This search goes through 12 crystals that contain hafnium until one reaches a density of 8.6 g/cm³ within 0.3 g/cm³. Calculations use PBEsol in VASP 6.6.1, one candidate at a time.

The mean atomic mass of each candidate is already known:

| candidate | structure | mean atomic mass (u) |
|---|---|---|
| CaHfAg2Sn4 | P4/mmm | 114 |
| HfPbN2 | P4/nmm | 103 |
| Hf3Sn | Fm-3m | 164 |
| ZrHfTiN3 | P2/m | 60 |
| HfTiMoSi6 | P2 | 55 |
| Na2HfZnO4 | C2/m | 44 |
| Zr4HfN5 | Immm | 61 |
| ZrHf2N4 | R3m | 72 |
| HfSiSnO6 | P2 | 47 |
| Zr3Hf4Al | P-6m2 | 127 |
| Hf4CN | I-4m2 | 123 |
| HfTiO4 | I4_1/amd | 48 |

Earlier results for crystals that contain hafnium show that those with a higher mean atomic mass mostly have a higher density. This guides the choice of the next candidate.

1. We start with HfTiO4. Its density comes out as 6.7 g/cm³.
2. Too low. The next candidate, ZrHf2N4, has a higher mean atomic mass of 72 u and gives 9.1 g/cm³.
3. A straight line through the last two results puts the target at a mean atomic mass of about 67 u. Of the remaining candidates, Zr4HfN5 comes nearest (61 u) and gives 8.7 g/cm³.

It is the crystal that was looked for, found after three runs.